Finding a wanted maximum zone-centre phonon frequency without LO shift among crystals of space group P2/m

The aim is to find, among 11 crystals of space group P2/m, one with a maximum zone-centre phonon frequency without LO shift of 262.71 cm⁻¹ ± 20.00 cm⁻¹. Candidates are calculated one by one with SevenNet-0 in SevenNet 0.13.0.

The mean nearest-neighbour distance of each candidate is known from earlier calculations:

```
candidate   mean nearest-neighbour distance (Å)
Ca3ZnCu2O6                                 2.08
Li2VGaO4                                   2.06
Ge6SeS5                                    2.60
Y4P3F3                                     2.35
TaNbW2                                     2.80
Sc4Se3O3                                   2.26
WGe2SnO8                                   1.95
ZrHfNb2N4                                  2.23
Pb6SeS5                                    3.01
Sn6SeS5                                    2.85
MnFeNiPt                                   2.56
```

Earlier data on crystals of space group P2/m show a trend. A larger mean nearest-neighbour distance mostly comes with a lower maximum zone-centre phonon frequency without LO shift. The search begins with Sc4Se3O3. The calculated maximum zone-centre phonon frequency without LO shift is 483.55 cm⁻¹. Too high. Next is Ge6SeS5, whose mean nearest-neighbour distance is larger at 2.60 Å. The result is 211.72 cm⁻¹. From a straight line through the last two points, the target lies near a mean nearest-neighbour distance of 2.54 Å. We take MnFeNiPt, at 2.56 Å, and get 265.34 cm⁻¹. This crystal is the one that was looked for.